At which biaxial strain in the (001) plane does BaYCu2O5 (P4/mmm) have a mean nearest-neighbour distance of 2.073 Å? A deviation of up to 0.001 Å is accepted. The search uses PET-OMAD-S calculations run in UPET 0.3.1. Calculations can be performed at -2.25, -1.5, -0.75 and 0 % and at no other setting.

Run 1: 0 %. Result: 2.083 Å. The last result was too high. It follows from physics that stretching a crystal usually moves its atoms apart. The search accordingly proceeds to −0.75 %. The run gives 2.073 Å. This value is within the tolerance around the target of 2.073 Å. The search is complete after two runs.